## Finding the biaxial strain in the (0001) plane that gives WTeS (R3m) its desired phonon-limited electron mobility at 300 K in the strained plane

At which biaxial strain in the (0001) plane does the phonon-limited electron mobility at 300 K in the strained plane of WTeS (R3m) reach 387.8 cm²/(V s), within 3.0 cm²/(V s)? Calculations with r2SCAN+D3(BJ) in VASP 6.6.1 are used to answer this question. For the mobility, the bands were fitted to HSE06 in VASP, and the electron–phonon couplings come from a GGA in Quantum ESPRESSO. Within this study, a crystal can be computed at -1.5, -1, -0.5 and 0 % only.

The first run, at 0 %, gives 351.6 cm²/(V s). With the extreme setting of the first run giving too low a result, every remaining candidate lay on a single side of it. Of these, -0.5 % was tried next, and the calculation returned 364.0 cm²/(V s). On a linear estimate from the last two runs, the target lies near -1.46 %. The nearest setting on offer is -1.5 %, with a result of 396.7 cm²/(V s). The two latest results, joined by a straight line, suggest about -1.23 %. At -1 %, the closest available value, the calculation gives 380.5 cm²/(V s). None of the available settings reproduces 387.8 cm²/(V s) within the tolerance. The two adjacent settings -1.5 % and -1 % give results on either side of it. The closest is -1 %, at 380.5 cm²/(V s), while a straight line drawn between the two results crosses the target at approximately -1.23 %.

All runs mentioned in the preceding account appear in the table below, listed in the order in which they were performed.

```
strain (%)  phonon-limited electron mobility at 300 K in the strained plane (cm²/(V s))
0                                                                                 351.6
-0.5                                                                              364.0
-1.5                                                                              396.7
-1                                                                                380.5
```